Setting the volume per atom of Si7Ge (P-43m) through the choice of strain along [111] under uniaxial stress

The aim is the strain along [111] under uniaxial stress that brings the volume per atom of Si7Ge (P-43m) to 20.783 Å³, within 0.030 Å³. Calculations with PBE in VASP answer this. Runs exist for -2, -1, 0, +1 and +2 % and for no other setting.

Starting at +1 %, the result is 20.924 Å³. The result is too high. It is known that stretching a crystal usually gives it more volume, which points to 0 %. The run at 0 % gives 20.785 Å³. The result matches the target of 20.783 Å³ within tolerance, and no further runs are needed.